**NaPF6 (Fm-3m): band gap against biaxial strain in the (001) plane**

Problem: find the biaxial strain in the (001) plane at which the band gap of NaPF6 (Fm-3m) reaches 7.126 eV within 0.010 eV. The band gap is calculated with LDA in ABINIT 10.8.3. The geometries were taken from a prior relaxation with r2SCAN. Only the settings 0, +1.5, +3 and +4.5 % can be computed.

A first calculation at +4.5 % returns 6.942 eV.
With +1.5 %, the next run gives 7.127 eV. This setting was chosen because the first run, made at the outermost available setting, gave a value below the target, which leaves settings on one side only.
With this result the target of 7.126 eV is reached within the tolerance, and the search stops.